The task is to find the strain along [0001] under uniaxial stress at which the transverse strain of SiC (P3m1) reaches 0.37 %, within 0.05 %. We answer this with Vashishta calculations in LAMMPS. Runs can only be done at the following settings: -2, -1, +1 and +2 %.

At -1 %, our first calculation gives 0.25 %.

The result so far is too low. Since a crystal that is stretched in one direction usually shrinks across it, the next run uses -2 %, which gives 0.51 %. The search ends without a match. The results for -2 % and -1 %, which sit next to each other, bracket the target of 0.37 %, yet both miss it by more than the tolerance. -1 % is closer, at 0.25 %, and a linear estimate puts the target at about -1.5 %.